Question: at what biaxial strain in the (110) plane is the minimum direct gap of BaTiO3 (P4mm) equal to 2.233 eV, within 0.009 eV? Method: PBEsol calculations with ABINIT. The structures used here come from an earlier relaxation with PBE, a different method. Only the settings 0, +1, +2 and +3 % are available for runs.

We start at 0 % and get 2.350 eV. The first result, taken at an end of the range, was too high. That leaves settings on one side only, so we go on with +2 %, which yields 2.234 eV. That is close enough to 2.233 eV, so we stop.